Picking one of the crystals that contain titanium to match a density of states near the Fermi level

Question: which of 11 crystals that contain titanium has a density of states near the Fermi level of 0.76 states/eV per atom, within 0.02 states/eV per atom? Density of states near the Fermi level was calculated one candidate at a time with rVV10 in Quantum ESPRESSO 7.5. Before these calculations, all crystal structures were relaxed with PBEsol.

Candidates with their known mean atomic mass:

| candidate | structure | mean atomic mass (u) |
|---|---|---|
| TiSi | Pnma | 38.0 |
| TiTe | NiAs type | 87.7 |
| Ti2CN | R-3m | 30.4 |
| HfTiSi4 | F222 | 56.4 |
| TiNbMoN3 | P3m1 | 46.5 |
| TiS | NiAs type | 40.0 |
| Ti3Sn | Cmcm | 65.6 |
| Ti4VN5 | R-3m | 31.2 |
| TiTaRu2 | P4/mmm | 107.7 |
| Sr2TiNbO6 | P4/mmm | 41.2 |
| HfTiN | Cmmm | 80.1 |

Earlier results for crystals that contain titanium show that those with a higher mean atomic mass mostly have a higher density of states near the Fermi level. That guides the choice here.

I started with TiSi. Result: 0.30 states/eV per atom. Below target, so the next candidate has a higher mean atomic mass: TiTe at 87.7 u. It gives 0.68 states/eV per atom. That is below target. Next is TiTaRu2, with a higher mean atomic mass of 107.7 u. Result: 0.75 states/eV per atom. This crystal meets the target within the tolerance. Total: three runs.